My target is a mean nearest-neighbour distance of 2.3807 Å for Ca2CuBr2O2 (single layer), with a tolerance of 0.0005 Å. I vary the biaxial strain in its plane and calculate each setting with PBEsol in the unnamed code. I can only run calculations at the following settings: 0, +0.8, +1.6 and +2.4 %.

At +0.8 % I get 2.3734 Å.

The value so far was too low. Since stretching a crystal usually moves its atoms apart, I moved to +2.4 %, on the side this points to, and obtained 2.3805 Å.

This meets the target within the tolerance, so I concluded the search after two runs.